The target is a transverse speed of sound of 2.23 km/s, within 0.09 km/s. There are 11 crystals of space group P4/nmm to choose from. Each is calculated in turn with PBEsol in VASP 6.6.1. Earlier calculations report the mean nearest-neighbour distance for all candidates. The values are collected in the following table.

| candidate | mean nearest-neighbour distance (Å) |
|---|---|
| InAuSb | 2.87 |
| HfTaN | 2.19 |
| HfSiTe | 2.74 |
| MgAgP | 2.60 |
| PbIF | 2.80 |
| LiBeP | 2.33 |
| ZrSeO | 2.42 |
| LiBeAs | 2.42 |
| NaFeAs | 2.53 |
| SrZnNF | 2.27 |
| WMo | 2.72 |

Earlier results for crystals of space group P4/nmm show a trend. Those with a larger mean nearest-neighbour distance mostly have a lower transverse speed of sound. We use this to guide the choice. For InAuSb, the first candidate, the calculated transverse speed of sound is 1.09 km/s. The result is below the target. The next choice is MgAgP, with a smaller mean nearest-neighbour distance of 2.60 Å. It gives 2.64 km/s. A linear estimate from the last two results gives a mean nearest-neighbour distance of about 2.67 Å. The closest remaining candidate is WMo, at 2.72 Å. It gives 3.06 km/s. This goes against the rule of thumb. WMo moved the result away from the target, so other factors besides the mean nearest-neighbour distance matter. The search continues. Since the value is too high, we move to a larger mean nearest-neighbour distance. The candidate is PbIF (2.80 Å), which gives 1.28 km/s. A straight line through the last two results puts the target at a mean nearest-neighbour distance of about 2.76 Å. Of the candidates left, HfSiTe comes nearest, with 2.74 Å. It gives 2.26 km/s. The result is close enough to the target of 2.23 km/s. This crystal is the answer, found after five runs.